Here we search 11 crystals of four elements for one with a density of 1.039 g/cm³, with a tolerance of 0.200 g/cm³. Each step is a PBEsol calculation in VASP for a single candidate.

The table below gives the mean atomic mass of each candidate, which we know beforehand.

```
candidate    structure  mean atomic mass (u)
LaAl2Ru2B       P4/mmm                 67.64
Cs2NaScCl6       Fm-3m                 54.65
Cu2ZnSnSe4       I-42m                 78.38
Cs2AgBiBr6       Fm-3m                106.21
BH8C2N             P-1                  4.74
K8Ta5Nb3O24         P1                 47.01
Ta3Au2AsO13         Cm                 64.19
LaBi2ClO4       P4/mmm                 82.04
GaInTlAs3       C222_1                102.28
Cu2ZnSnS4        I-42m                 54.93
La2AgAuSb4        Pccm                133.71
```

Earlier results for crystals of four elements show that those with a higher mean atomic mass mostly have a higher density. We can use this to guide our choice.

To begin, we take LaAl2Ru2B, which gives 6.840 g/cm³.

We are above the target, so we go to K8Ta5Nb3O24, whose mean atomic mass of 47.01 u is lower. This gives 6.136 g/cm³.

To bring the value down toward the target, we try BH8C2N, with a lower mean atomic mass of 4.74 u. The result is 0.912 g/cm³.

This lies within the tolerance, so the search ends with this crystal.